**How the density of Ge3SnO8 (P2) responds to share of Ge replaced by Hf**

At which share of Ge replaced by Hf does Ge3SnO8 (P2) have a density of 7.4 g/cm³, to within 0.1 g/cm³? We address this with PBEsol calculations in VASP. The set of possible settings was limited to 0, 33.3, 66.7 and 100 %.

We begin at 66.7 %. The result is 8.3 g/cm³.

This is too high. One run does not show which direction to go, so a second run is made at 33.3 %. It gives 7.4 g/cm³.

This value meets the target of 7.4 g/cm³ within the tolerance. The search is complete.